## Setting the film height of Ta2PdSe3S3 (single layer) by variation of strain along the line at right angles to a shortest lattice vector under uniaxial stress

The strain along the line at right angles to a shortest lattice vector under uniaxial stress giving a film height of 3.764 Å ± 0.006 Å for Ta2PdSe3S3 (single layer) is sought. Runs are made with MACE-MPA-0 in MACE. Runs are possible only at the following settings: 0, +1.2, +2.4 and +4.8 %.

The search begins at 0 %, which gives 3.829 Å. Since the first run, at the outermost setting, came out too high, the search is confined to the settings on one side of it. The next run, at +2.4 %, gave 3.767 Å. The result lies within the tolerance of the target, so the search was ended after two runs.